We searched for the biaxial strain in the (001) plane that brought the mean nearest-neighbour distance of Al2GaN3 (Immm) to 1.9896 Å, within 0.0020 Å, using SevenNet-l3i5+D3(BJ) calculations performed with SevenNet 0.13.0. The grid of settings comprised -2, -1, 0, +1 and +2 % only.

At 0 %, the initial calculation yielded 2.0104 Å. The result was too high. It is known that stretching a crystal usually moves its atoms apart. The search therefore moved to -2 %, and this run gave 1.9886 Å. The result met the target of 1.9896 Å within the tolerance, so no further runs were made.